Task: find the shear strain between [100] and [001] at which Pt2Si (I4/mmm) has a Fermi velocity of 10.41 ×10⁵ m/s (tolerance 0.01 ×10⁵ m/s). Method: PBEsol, in Quantum ESPRESSO. Runs can be made only at 0, +1.12, +2.25 and +3.38 %.

First result, at 0 %, is 10.53 ×10⁵ m/s. Since the first run already sat at an end of the range and came out too high, every remaining candidate lies on one side of it. Next: +2.25 %. Result: 10.46 ×10⁵ m/s. By a straight line through the last two points, the target lies at about +3.9 %. Next run at +3.38 %, the nearest possible setting, gives 10.42 ×10⁵ m/s. This is within the tolerance, and the search ends.